Which of 10 crystals that contain nitrogen has a band gap of 1.298 eV, within 0.090 eV? The band gap is calculated for one candidate at a time with PBEsol in VASP 6.6.1.

The table below lists the mean nearest-neighbour distance of each candidate, taken from earlier calculations.

| candidate | structure | mean nearest-neighbour distance (Å) |
|---|---|---|
| Sr3BiN | Pm-3m | 2.804 |
| TiNbMoN3 | P3m1 | 2.126 |
| Be2CdN2 | P-3m1 | 1.918 |
| Ta3Mo3C4N2 | P2 | 2.190 |
| Sc4InN5 | C2/m | 2.212 |
| Nb5C2N3 | R-3m | 2.188 |
| Al3GaInB3N8 | Pm | 1.715 |
| GaIn4N5 | I-4 | 2.054 |
| Ga2InN3 | Immm | 2.114 |
| YAl6GaN8 | Pm | 1.911 |

Earlier results for crystals that contain nitrogen show that those with a larger mean nearest-neighbour distance mostly have a smaller band gap. This guides the choice of candidates. A first calculation, for GaIn4N5, yields a band gap of 0.000 eV. For Al3GaInB3N8, chosen for its smaller mean nearest-neighbour distance of 1.715 Å after a result that was too low, the calculation gives 2.298 eV. The last two results, joined by a straight line, point to a mean nearest-neighbour distance of about 1.863 Å. Taking YAl6GaN8 (1.911 Å), the closest remaining, gives 2.751 eV. For YAl6GaN8, the value moved the wrong way despite the mean nearest-neighbour distance, which shows that the mean nearest-neighbour distance does not decide everything. The search continues from here. Since the result is too high, the next candidate has a larger mean nearest-neighbour distance. Be2CdN2, with 1.918 Å, gives 1.306 eV. That is close enough to 1.298 eV, so the search stops after four runs.